# Screening crystals of space group I-4m2 by density

We search 12 crystals of space group I-4m2 for a density of 8.55 g/cm³ within 0.20 g/cm³, computing one candidate at a time with PBEsol in the unnamed plane-wave code.

The table gives the mean atomic mass, already known, for every candidate.

```
candidate,mean atomic mass (u)
InAs,94.87
HgTe,164.09
RbLiZnS2,44.38
BeS,20.54
LiMgBN2,14.01
GaAs,72.32
BC5,11.81
BAs,42.87
GaP,50.35
Ga8Sb3P5,67.37
SiGe5,65.21
GaIn2As3,87.35
```

Earlier results for crystals of space group I-4m2 show that a higher mean atomic mass mostly goes with a higher density. We use this to choose the next candidate.

1. BC5 comes first, with a density of 3.31 g/cm³.
2. The result lies below the target. You move to a higher mean atomic mass and pick InAs (94.87 u), which yields 5.70 g/cm³.
3. Too low, so you choose HgTe, whose mean atomic mass is higher at 164.09 u. The calculation gives 10.24 g/cm³.

After three runs, the search stops. The results and the search rule put the mean atomic mass of the wanted crystal between 94.87 u and 164.09 u. No untried candidate falls in this window, so the search returns no crystal. Of all results, HgTe comes closest, with 10.24 g/cm³.